Here is a search problem. Which of these 13 crystals of space group P-6m2 has a volume per atom of 11.5 Å³ to within 0.7 Å³? We answer it with VASP 6.6.1 at the rev-vdW-DF2 level, one candidate after another. Each candidate's mean atomic mass is known in advance and listed here.

```
candidate   mean atomic mass (u)
ScInBiI                   123.91
BSb                        66.28
TaNbTe2Se2                114.50
TaBiTe4                   150.05
MoTeSe                    100.84
TiMoSe2S2                  60.98
VReTe2Se2                 108.38
BeAu2SiC2                  75.84
Ga2BiBr                   107.08
ZnPbBiCl                  129.25
WMo3O8                     49.97
TaNbTe4                   130.71
NbSe2                      83.62
```

Earlier results for crystals of space group P-6m2 show that those with a higher mean atomic mass mostly have a larger volume per atom. We use this to guide the choice. First up is Ga2BiBr, with a result of 31.2 Å³. That's above the target. Next is WMo3O8, whose mean atomic mass is lower at 49.97 u, and it gives 11.5 Å³. This crystal meets the target, and we have found it after two runs.